# Adjustment of strain along [100] under uniaxial stress for a prescribed uniaxial stress of SiO2 (rutile)

The strain along [100] under uniaxial stress at which the uniaxial stress of SiO2 (rutile) comes to 9.16 GPa, within 1.00 GPa, is sought. Calculations were performed with PET-OMat-S in UPET 0.3.1. No settings other than -3, -1.5, +1.5 and +3 % were considered in the calculations.

The first run, at -1.5 %, gives -4.63 GPa. The next run used +3 %, which gave 9.81 GPa. This setting was chosen on the side indicated by physics, since more stretching needs more tensile stress and the preceding value was too low. This value lies within the tolerance, so the search was concluded after two runs.